Setting the volume per atom of MoSi2 (I4/mmm) by adjusting the pressure

Using r2SCAN in the unnamed code, we look for the pressure that brings the volume per atom of MoSi2 (I4/mmm) to 13.195 Å³, within 0.030 Å³. We can run calculations at 0, 3, 6, 9 and 12 GPa and at no other settings.

A first calculation at 0 GPa yields 13.359 Å³. As pressure lowers the volume per atom, and the result so far is too high, 3 GPa is tried next. It yields 13.181 Å³. The result lies within the tolerance, which ends the search after two runs.